The task is to find the strain along [100] under uniaxial stress at which HfTi2WO8 (Cmmm) has a mean nearest-neighbour distance of 1.9925 Å, to within 0.0007 Å. The calculations use PET-OMat-S in UPET 0.3.1. The choice of settings is limited to -3, -2, -1 and 0 %.

We start at 0 % and obtain 2.0019 Å. It is known that stretching a crystal usually moves its atoms apart. The value so far is too high, so the next run uses -1 %, with a result of 1.9978 Å. The last two runs define a line that meets the target near -2.3 %. Running at -2 %, the nearest setting, gives 1.9924 Å. The result lies within the tolerance, and the target of 1.9925 Å is met after three runs.